# Finding the biaxial strain in the (110) plane that gives MoSiGe (I4mm) the wanted mean nearest-neighbour distance

The goal is a mean nearest-neighbour distance of 2.621 Å for MoSiGe (I4mm), within 0.001 Å. We change the biaxial strain in the (110) plane and calculate the mean nearest-neighbour distance with MACE-MPA-0, using MACE 0.3.16. Only the settings -2.4, -1.2, 0, +1.2 and +2.4 % can be used for the runs.

First we calculate at −2.4 %. This gives 2.574 Å.

The current value is too low. Because stretching a crystal usually moves its atoms apart, the next setting is −1.2 %. This run gives 2.597 Å.

From the last two runs, a straight line points to about +0.1 %. We use 0 %, the nearest available setting. The result is 2.621 Å.

This lies within the tolerance. The search took three runs.